**Finding the strain along [100] under uniaxial stress that gives Ti2AlCu (Cmmm) a target mean nearest-neighbour distance**

At which strain along [100] under uniaxial stress does the mean nearest-neighbour distance of Ti2AlCu (Cmmm) reach 2.8030 Å, within 0.0010 Å? We answer this with a series of EAM calculations in LAMMPS. Runs were possible at 0, +1.2, +2.4 and +3.6 % and at no other settings, which limits the question to these points.

We begin at 0 %, which yields 2.8149 Å. With the first run at a limit of the range and its value too high, the search could move in one direction only. It turned next to +1.2 %, and the result was 2.8094 Å. A linear estimate from the last two runs points to about +2.6 %, so we run at +2.4 %, the closest available setting, and obtain 2.8028 Å. This lies within the tolerance, so the search ends here.